Among 8 sheets that contain tellurium, we want the one whose electron affinity lies within 0.1 eV of 4.2 eV. We calculate the electron affinity for one candidate at a time with PBE, using Quantum ESPRESSO. Before these calculations, all structures had been relaxed with PBE+D3(BJ). The band gaps of the candidates, known from earlier calculations, are as follows:

<table>
<tr><th>candidate</th><th>form</th><th>band gap (eV)</th></tr>
<tr><td>Sc2Te3</td><td>3 layers</td><td>0.3</td></tr>
<tr><td>ZrTeSe</td><td>2 layers</td><td>0.3</td></tr>
<tr><td>MnBi2Te2Se2</td><td>2 layers</td><td>0.5</td></tr>
<tr><td>Bi2TeSe2</td><td>3 layers</td><td>0.6</td></tr>
<tr><td>BiSbTe3</td><td>single layer</td><td>0.9</td></tr>
<tr><td>Hf3Te2SeS3</td><td>single layer</td><td>0.2</td></tr>
<tr><td>BiSbTeSe2</td><td>3 layers</td><td>0.5</td></tr>
<tr><td>Bi2Te3</td><td>2 layers</td><td>0.6</td></tr>
</table>

We rely on a trend seen earlier for sheets that contain tellurium: where the band gap is larger, the electron affinity is mostly smaller. This helps decide which candidate comes next. Starting with Bi2TeSe2, we obtain 4.8 eV. Since the value is too high, the next choice is BiSbTe3, whose band gap of 0.9 eV is larger. It yields 4.2 eV. This crystal falls within the tolerance of the target, so the search ends with it.